# How the biaxial strain in the (100) plane sets the mean nearest-neighbour distance of Cu2HgI4 (I-42m)

The task: find the biaxial strain in the (100) plane at which Cu2HgI4 (I-42m) has a mean nearest-neighbour distance of 2.6434 Å, give or take 0.0006 Å. Calculations with r2SCAN, run in VASP, will answer it. For this question, the allowed settings are -2.4, -1.2, 0, +1.2 and +2.4 %. A run at any other setting is not possible.

As a first run, we take +2.4 %. This gives 2.6537 Å. So far the value is too high. Since stretching a crystal usually moves its atoms apart, the next setting should lie on the side this points to, so we try +1.2 %. It gives 2.6495 Å. Using a straight line through the two latest results, the estimate is about -0.5 %. The closest setting we can use is 0 %, and it yields 2.6474 Å. Next, we draw a straight line through the last two points. It meets the target near -2.3 %, so we run at -2.4 %, the closest setting, and get 2.6409 Å. From the last two runs, a linear estimate puts the target at roughly -1.5 %. We take -1.2 %, the nearest available setting, and obtain 2.6435 Å. Since this lies within the tolerance, no further runs are needed.

To keep track of what we did, the next table gathers each run in the order it was made.

```
strain (%)  mean nearest-neighbour distance (Å)
2.4                                      2.6537
1.2                                      2.6495
0                                        2.6474
-2.4                                     2.6409
-1.2                                     2.6435
```